Target: a band gap of 2.125 eV, within 0.200 eV, from a pool of 14 crystals of space group P-6. Each run covers one candidate, using HSE06 in VASP. Before these calculations, the crystal structures were relaxed with PBEsol.

The table below lists the mean atomic mass of each candidate, which is already known.

```
candidate   mean atomic mass (u)
La2I3Br3                  112.28
LiY3TeSeS3                 64.05
LaSmCl6                    62.75
YScH6O6                    16.85
LaYH6O6                    23.56
LuYH6O6                    26.14
LaPrCl6                    61.56
Ca3Ag3AsP2                 64.52
LaCeCl6                    61.47
Ge3Sn3N8                   49.01
YInH6O6                    21.84
Ta2CrN3                    75.99
Hf3Ge3N8                   61.82
Si3Ge3N8                   29.59
```

The choice is guided by earlier results for crystals of space group P-6: where the mean atomic mass is higher, the band gap is mostly smaller.

Starting from YInH6O6, the calculated band gap is 4.777 eV. The value lies above the target. Next is Ge3Sn3N8, whose mean atomic mass of 49.01 u is higher, and it gives 2.076 eV. That matches the target of 2.125 eV, and the search among crystals stops here.